The search determines the pressure at which the minimum direct gap of CaF2 (fluorite) reaches 8.4 eV to within 0.1 eV, using LAK calculations in VASP. Values exist only at 0, 4, 8 and 16 GPa, with no intermediate settings.

Initially, at 0 GPa, the value is 7.9 eV.

A value below the target at the outermost setting leaves settings on one side only. The next, 8 GPa, yields 8.4 eV. This meets the target of 8.4 eV: at 8 GPa the value is 8.4 eV, after two runs.